Screening of crystals that contain nitrogen for a prescribed volume per atom

The search covers 9 crystals that contain nitrogen, with a target volume per atom of 14.0 Å³ and a tolerance of 0.2 Å³. Calculations are made with SevenNet-l3i5+D3(BJ) in SevenNet 0.13.0, one candidate at a time. The mean atomic mass, already known for each candidate, is listed below.

```
candidate         mean atomic mass (u)
Ga2InN3 (P6_3mc)                    49
SiGe5N8 (R-3m)                      36
AlGaIn4N6 (P3)                      53
GeSn2N4 (Pm)                        52
Y3AlN4 (R-3m)                       44
Sc4InN5 (R-3m)                      36
GdY2N3 (P-3m1)                      63
ScAl2InN4 (P2/m)                    34
Al3InN4 (P-43m)                     31
```

The choice is guided by a trend seen in earlier results for crystals that contain nitrogen: the mean atomic mass and the volume per atom mostly rise together. A volume per atom of 9.8 Å³ is obtained for SiGe5N8, the first candidate. Since the value is too low, GdY2N3 is calculated next for its higher mean atomic mass of 63 u. The result is 14.7 Å³. This is too high, so a crystal with a lower mean atomic mass is taken next: AlGaIn4N6, with 53 u. It gives 14.0 Å³. The search among the crystals ends here, since this one fulfils the condition.